# Finding the biaxial strain in the (0001) plane at which Si7Sn3 (R3m) has a desired density

This study addressed the biaxial strain in the (0001) plane required for a density of 3.86 g/cm³ in Si7Sn3 (R3m), within 0.01 g/cm³. The density was calculated with r2SCAN+rVV10 using the unnamed code. Only the settings -2.4, -1.6, -0.8 and 0 % were available for the calculations.

The search began at 0 %, which gave 3.81 g/cm³. Because stretching a crystal usually lowers its density and the last result was too low, the search proceeded to −0.8 %. This run gave 3.86 g/cm³. The target of 3.86 g/cm³ was thus met within the tolerance, and no further runs were made.